Selecting among crystals of space group R-3c that contain oxygen by minimum direct gap

Among 10 crystals of space group R-3c that contain oxygen, we seek one with a minimum direct gap of 4.564 eV, allowing a deviation of 0.200 eV. Each candidate is calculated separately with HSE06@PBE, using GPAW. The crystal structures used here had already been relaxed with PBE before these calculations were run.

The table below gives the mean atomic mass of each candidate, which was already known before the search began.

| candidate | mean atomic mass (u) |
|---|---|
| Ba4PdO6 | 68 |
| Cs6Cl4O | 87 |
| AlBiO3 | 57 |
| Cs6I4O | 120 |
| ZnCO3 | 25 |
| Sr3ZnPtO6 | 56 |
| CaCO3 | 20 |
| GaBO3 | 26 |
| TeO3 | 44 |
| LuBO3 | 47 |

The choice of candidates followed a trend seen in earlier results for crystals of space group R-3c that contain oxygen, where a higher mean atomic mass mostly comes with a smaller minimum direct gap.

The search starts with AlBiO3, whose minimum direct gap comes out at 3.671 eV. The result is too low. A crystal with a lower mean atomic mass is chosen next, namely LuBO3, with 47 u, and the calculation gives 7.188 eV. A linear estimate from the last two results suggests a mean atomic mass of about 54 u. Among the crystals not yet calculated, Sr3ZnPtO6 is the closest, at 56 u, and its result is 4.170 eV. For this search, the expected mean atomic mass lay between 47 u and 56 u, as indicated by the results so far and by the rule used to choose candidates. Since no untried candidate has a mean atomic mass in that window, the search was ended there. The closest value came from Sr3ZnPtO6, at 4.170 eV.